## Finding the biaxial strain in the (010) plane that gives SnS (Imm2) a target in-plane stress

Using rev-vdW-DF2 in VASP, I searched for the biaxial strain in the (010) plane that gives SnS (Imm2) an in-plane stress of 1.939 GPa, within 0.300 GPa. The available settings are -2.4, -1.2, +1.2 and +2.4 %, and I have no runs between them.

At -1.2 %, the first result is -1.897 GPa. The last result was too low. Since more stretching needs more tensile stress, the target lies toward +2.4 %, and that run gave 2.004 GPa. With this, the search is done. The result is within the tolerance, and it took two runs.